This section searches 8 crystals that contain sulfur for a band gap of 2.6 eV within 0.1 eV, calculating one candidate after another with HSE03 in VASP. Before the calculations reported here, each structure was relaxed using PBEsol.

For every candidate the mean atomic mass is available in advance:

```
candidate      structure  mean atomic mass (u)
Na2S            P6_3/mmc                  26.0
NbInS2             P-6m2                  68.0
NaCrS2             P-3m1                  34.8
Pb3SeS2            P-3m1                 127.4
Zn5TeSe2S2          Imm2                  67.7
Zn7CdTe4Se2S2         Pm                  81.4
MgZnHgS3            P3m1                  64.4
MgCdSeS             P3m1                  61.9
```

The choice is guided by earlier results for crystals that contain sulfur, in which a higher mean atomic mass was mostly accompanied by a smaller band gap.

Zn5TeSe2S2 is calculated first. Its band gap is 2.0 eV. The result falls short of the target. The next candidate has a lower mean atomic mass: MgCdSeS (61.9 u), giving 2.6 eV. This crystal is the one sought, and the search ends after two runs.